Calculations with PET-OMAD-S in UPET are used, one candidate at a time, to find which of 9 crystals of space group P-3m1 has a minimum optical phonon frequency of 155.77 cm⁻¹ to within 3.00 cm⁻¹.

Already known for all candidates, the mean atomic mass is collected in the table below.

| candidate | mean atomic mass (u) |
|---|---|
| InAg | 111.34 |
| Ti3WN4 | 47.93 |
| GaIn2N3 | 56.90 |
| SiGe2 | 57.78 |
| GaIn2Te3 | 113.69 |
| CaBe2Sb2 | 60.32 |
| CaSn2Sb2 | 104.20 |
| SiC | 20.05 |
| KAu3Se2 | 131.32 |

Among crystals of space group P-3m1, a higher mean atomic mass has mostly gone with a lower minimum optical phonon frequency in earlier results, and the choice of candidates follows this.

With KAu3Se2 as the first candidate, the result is 41.88 cm⁻¹. The result is too low, so the next candidate should have a lower mean atomic mass: SiC, at 20.05 u, which gives 154.23 cm⁻¹. Since the result is close enough to the target of 155.77 cm⁻¹, this is the crystal sought, found after two runs.